Target: volume per atom of PdPtSi2 (Pmn2_1) equal to 15.18 Å³, tolerance 0.01 Å³. Variable: biaxial strain in the (100) plane. Method: MACE-MPA-0. Program: MACE. Runs are available only at the following settings: 0, +0.8, +1.6 and +2.4 %.

Starting at +0.8 %, the result is 15.03 Å³. As stretching a crystal usually gives it more volume, a value that is too low indicates on which side to continue. The next run uses +2.4 % and yields 15.18 Å³. This is within the tolerance, and the search ends.